# Choice of pressure for a target lattice parameter a in HfTi2NbSi4 (Pmmm)

At what pressure does HfTi2NbSi4 (Pmmm) have a lattice parameter a of 3.610 Å, to within 0.003 Å? I find out with calculations in VASP, using r2SCAN. The available settings are limited to 0, 2.5, 5, 7.5 and 10 GPa. No other settings can be run.

Beginning with 0 GPa, I get 3.648 Å. With the value too high at this point, I use the fact that pressure usually shortens the lattice parameters. Accordingly I run 2.5 GPa next, which gives 3.629 Å. A linear estimate from the last two runs puts the target near 5.0 GPa. I run at 5 GPa, the closest available setting, and get 3.611 Å. The result falls inside the tolerance, and I stop the search at this point.